The question addressed here is what biaxial strain in the (001) plane gives CrP (Pnma) a mean nearest-neighbour distance of 2.2774 Å, within 0.0009 Å. It is answered by a sequence of PBEsol calculations in VASP. Calculations are available only at the following settings: -0.75, 0, +0.75 and +1.5 %.

The search begins at 0 %, where the result is 2.2835 Å.

So far the result is too high. It is known that stretching a crystal usually moves its atoms apart. The search therefore moves to −0.75 %, which yields 2.2770 Å.

The deviation from the target is within the tolerance, and the search stops here.

If the runs are interpolated, a value of precisely 2.2774 Å corresponds to a setting of approximately −0.704 %.